A search was made for the pressure at which the mean nearest-neighbour distance of CuPd (CsCl type) equals 2.499 Å to within 0.004 Å, using PBEsol as implemented in GPAW. Calculations are available only at 0, 5, 10 and 20 GPa, so the search is confined to these settings.

At 0 GPa, the initial run yields 2.570 Å. It is known that pressure usually brings the atoms closer together. As the result so far was too high, the search continued with 10 GPa, yielding 2.529 Å. A linear estimate based on the two most recent runs places the target near 17.3 GPa, so the next calculation is made at 20 GPa, the closest available setting. It yields 2.497 Å. That result falls within the tolerance, which brought the search to an end.